At which pressure does TaVSe5 (I4mm) reach a volume per atom of 34.76 Å³, within 0.60 Å³? This is determined by calculations with PBEsol in VASP 6.6.1. The data set contains runs at 0, 2, 4 and 8 GPa and at no other settings.

The search starts at 0 GPa, which gives 36.19 Å³. The current value is too high. Since pressure lowers the volume per atom, the next setting is 4 GPa, which gives 32.85 Å³. From the last two points, a straight line predicts the target at about 1.7 GPa. Running at 2 GPa, the nearest available value, gives 34.64 Å³. This value meets the target within the tolerance, and the search is finished after three runs.